## Control of the biaxial strain in the (0001) plane to set the minimum direct gap of WS2 (P6_3/mmc)

Calculations with GFN1-xTB (tblite) are used to find the biaxial strain in the (0001) plane that brings the minimum direct gap of WS2 (P6_3/mmc) to 2.153 eV, within 0.010 eV. Calculations are available only at the following settings: -0.5, 0, +0.5 and +1 %.

Starting at +0.5 %, the calculation returns 2.067 eV.

Too low. To determine the trend, a second run is made at 0 %, yielding 2.152 eV. This meets the target of 2.153 eV within tolerance, and the search stops.